Among 11 crystals that contain lanthanum, we look for one with a band gap of 3.84 eV, to within 0.20 eV. Candidates are calculated one after another with G0W0@PBE in VASP. The crystal structures had been relaxed with PBE before these calculations. The mean atomic mass of each candidate is already known and is listed below.

```
candidate  structure  mean atomic mass (u)
LaAgSO        P4/nmm                 73.71
LaTaO4         P-4m2                 63.98
LaScBi2O6         R3                 69.78
LaAl2BiO6       Imm2                 49.78
LaYAl2O6        Imm2                 37.78
Ba2LaNbO6      Fm-3m                 60.25
LaAl2BiO6      P-3m1                 49.78
La2BeP2Te      P-6m2                 79.40
LaCl3         P6_3/m                 61.31
LaAgO2      P6_3/mmc                 69.69
NaLaPI        P4/mmm                 79.94
```

For crystals that contain lanthanum, earlier results link mean atomic mass and band gap: where the mean atomic mass is higher, the band gap is mostly smaller. This trend guides the choice. First comes LaYAl2O6, whose band gap is 6.07 eV. The result is too high. With a higher mean atomic mass of 49.78 u, LaAl2BiO6 (Imm2) is next and gives 4.39 eV. Too high, so we move to a higher mean atomic mass. For LaCl3, with 61.31 u, the result is 7.08 eV. The step to LaCl3 went the wrong way, contrary to the rule of thumb. The mean atomic mass is only part of the picture. Since the result is too high, NaLaPI comes next. Its mean atomic mass of 79.94 u is higher. The calculation gives 0.35 eV. A straight line through the last two points reaches the target at a mean atomic mass near 70.28 u. Closest among the rest is LaScBi2O6, with 69.78 u, giving 3.95 eV. With 3.95 eV, LaScBi2O6 meets the target after five runs.